Screening sheets that contain tellurium by their ionisation energy

We search among 10 sheets that contain tellurium for one whose ionisation energy equals 5.238 eV to within 0.020 eV. Each candidate is calculated in turn, using r2SCAN+D3(BJ) in the unnamed plane-wave code. From earlier calculations, we know the band gap of each candidate. The values are collected in the table below.

| candidate | form | band gap (eV) |
|---|---|---|
| Sb2Te3 | 2 layers | 0.626 |
| Bi2Sb4Te9 | single layer | 0.987 |
| As2Te3 | single layer | 0.674 |
| Mo5Te2Se8 | single layer | 1.470 |
| Bi2Te3 | 2 layers | 0.850 |
| GeBiTe3 | 4 layers | 0.768 |
| Bi2TeSe2 | 3 layers | 1.056 |
| BiSb5Te9 | 2 layers | 0.672 |
| TiGeTe6 | single layer | 0.562 |
| WMoTe2S2 | single layer | 1.222 |

Since earlier results for sheets that contain tellurium show that a larger band gap mostly goes with a higher ionisation energy, the band gap of each candidate serves as a guide in choosing which one to try.

The search begins with Bi2TeSe2, which yields 5.794 eV. Because the last value is too high, the next candidate should have a smaller band gap. TiGeTe6, at 0.562 eV, is chosen and yields 4.909 eV. A straight line through the last two results puts the target at a band gap of about 0.746 eV. Of the candidates left, GeBiTe3 comes nearest, at 0.768 eV, and it gives 5.096 eV. The linear estimate based on the two most recent results is a band gap of about 0.924 eV. Bi2Sb4Te9 comes closest among the remaining crystals, at 0.987 eV, and gives 5.226 eV. With that, the search is over, since this crystal matches the target within the tolerance after four runs.